Setting the longitudinal speed of sound of ZnO (wurtzite) through control of share of Zn replaced by Cd

The aim is to find the share of Zn replaced by Cd that brings the longitudinal speed of sound of ZnO (wurtzite) to 5.24 km/s within 0.10 km/s, using CHGNet 0.3.0 calculations performed in the chgnet package. The available runs are restricted to the settings 0, 33.3, 50, 83.3 and 100 %.

The initial run is made at 0 % and gives 5.50 km/s. Because the initial run was made at the extreme setting and its value was too high, the search could continue in one direction only. At 33.3 % the value is 5.02 km/s. No available setting reproduces the target of 5.24 km/s within the tolerance. It lies between the results for the neighbouring settings 0 % and 33.3 %, of which 33.3 % is closer, with 5.02 km/s. Linear interpolation between the two gives about 18 %.